**Finding the biaxial strain in its plane that gives GaInS2 (single layer) a chosen band gap**

We want the biaxial strain in its plane at which GaInS2 (single layer) has a band gap of 2.258 eV, within 0.020 eV. To find it, runs are made with PBEsol in GPAW. The choice of settings is limited to -1, -0.5, 0, +0.5 and +1 %, and no further values can be calculated.

A first calculation at 0 % yields 2.049 eV. Too low, then. Since one run alone does not indicate the direction, we make a second at +1 % and obtain 1.844 eV. A straight line through the last two runs reaches the target at about −1.02 %. The nearest available setting is −1 %, which gives 2.254 eV. The result falls within the tolerance, so no further runs are needed. In all, three runs were made.

The table below lists every run described above, in the order in which it was carried out.

```
strain (%)  band gap (eV)
0                   2.049
1                   1.844
−1                  2.254
```